**Locating a target Fermi velocity among crystals of space group P3m1**

Among 9 crystals of space group P3m1, the search is for one with a Fermi velocity of 8.87 ×10⁵ m/s within 0.20 ×10⁵ m/s, using PBEsol calculations in GPAW, one candidate at a time. Known in advance, the mean atomic mass of the candidates is shown below.

| candidate | mean atomic mass (u) |
|---|---|
| TiVC | 37 |
| InAu | 156 |
| Ni2RhMo | 79 |
| V2GeSn | 73 |
| Co2IN | 65 |
| MgGeSb2 | 85 |
| CoNiCu | 60 |
| Co2SO | 41 |
| ZnInNiBi | 112 |

In earlier results for crystals of space group P3m1, the Fermi velocity is mostly higher where the mean atomic mass is higher. This is used to choose the next candidate. Starting with TiVC, the calculation gives 2.16 ×10⁵ m/s. Since the result is below the target, the next candidate has a higher mean atomic mass. The choice is ZnInNiBi (112 u), which gives 8.13 ×10⁵ m/s. Too low. Next comes InAu, whose mean atomic mass is higher, at 156 u, and its result is 8.98 ×10⁵ m/s. Its value matches the target of 8.87 ×10⁵ m/s within the tolerance, so the search ends here.